A crystal with a minimum optical phonon frequency of 215.2 cm⁻¹ (tolerance 4.0 cm⁻¹) is sought among 15 crystals with the Heusler structure. Each candidate is calculated in turn, using EAM in LAMMPS 22 Jul 2025.

From earlier calculations, the volume per atom is available for every candidate. These values are tabulated below.

| candidate | volume per atom (Å³) |
|---|---|
| Fe2CoNi | 11.5 |
| FeCoNi2 | 11.3 |
| AlCu2Pt | 12.8 |
| TiCu2Ag | 14.9 |
| CuAgAu2 | 15.8 |
| AgAuPd2 | 16.0 |
| CuAgPd2 | 14.9 |
| Al2CoPt | 13.7 |
| CuAgPt2 | 14.4 |
| AlNi2W | 13.7 |
| Ta2CoMo | 15.8 |
| TaFe2W | 13.7 |
| TiTaCu2 | 14.5 |
| CoCuAg2 | 14.5 |
| Al2NiPt | 13.8 |

Among crystals with the Heusler structure, earlier results indicate that a larger volume per atom mostly goes with a lower minimum optical phonon frequency. The choice of candidates was guided by this.

First run, TaFe2W: minimum optical phonon frequency 156.3 cm⁻¹.

To raise the value, Fe2CoNi is calculated (volume per atom 11.5 Å³, smaller): 214.0 cm⁻¹.

The crystal sought is therefore this one. No further candidates were examined.